One candidate at a time, calculations with rVV10 in the unnamed plane-wave code determine the electron affinity until one of 11 sheets that contain tin gives 3.205 eV within 0.100 eV.

Earlier calculations give the band gap of each candidate, as the following table lists.

```
candidate           form  band gap (eV)
ZrSnS4      single layer           0.25
GeSnF4          2 layers           3.81
Sn2O3       single layer           1.81
GeSnBi4S8       2 layers           0.65
Nb2Sn3S10   single layer           0.36
Sn3Se3S         2 layers           0.24
PtSnSe4         2 layers           0.65
GeSnBi4Te8  single layer           0.67
SnTe        single layer           0.80
SnO             2 layers           2.10
Pt2Sn3S10   single layer           1.52
```

In earlier results for sheets that contain tin, the electron affinity is mostly smaller when the band gap is larger. The candidates are chosen with this in mind. Starting with GeSnBi4S8, the search obtains 5.444 eV. The result exceeds the target. The search moves to a larger band gap and takes SnO (2.10 eV), which gives 3.217 eV. This matches the target of 3.205 eV, and the search ends after two runs.